# Matching a target substitution energy within point defects in crystals that contain carbon

Goal: among 10 point defects in crystals that contain carbon, one with a substitution energy of 0.916 eV, within 0.080 eV. Candidates run one by one with PBE in Quantum ESPRESSO.

Each candidate already has a calculated change in volume per atom, listed below.

```
candidate  crystal structure                                                              defect  change in volume (%)
TiC                rock salt                                           W-doped, cell of 32 atoms                   0.0
TaVC                    P3m1                                           N-doped, cell of 27 atoms                  -0.4
Ta2NbSiC2               I4mm                                          Ti-doped, cell of 30 atoms                  -0.6
NbC                   I4/mmm  B-doped, +1.6% biaxial strain in the (001) plane, cell of 32 atoms                   0.1
Ti4Al2CN               P-3m1                                          Ga-doped, cell of 32 atoms                  -0.2
TaNbC2                 P-6m2                                           B-doped, cell of 32 atoms                   0.6
Hf3TiC4                 R-3m                                           N-doped, cell of 32 atoms                  -0.4
Ti3NbC4                 R-3m                                          Cl-doped, cell of 32 atoms                   3.0
NbMoCN                P6_3mc                                           P-doped, cell of 32 atoms                   2.6
MgCdC2O6                 R-3                                          Li-doped, cell of 40 atoms                   0.5
```

Earlier results for point defects in crystals that contain carbon show that those with a larger change in volume per atom mostly have a higher substitution energy. This guides the choice.

Beginning with N-doped Hf3TiC4, the result is -1.982 eV. That is too low, so the next candidate has a larger change in volume per atom: Cl-doped Ti3NbC4, with 3.0 %. It gives 0.866 eV. This crystal meets the target of 0.916 eV within tolerance. Search ends.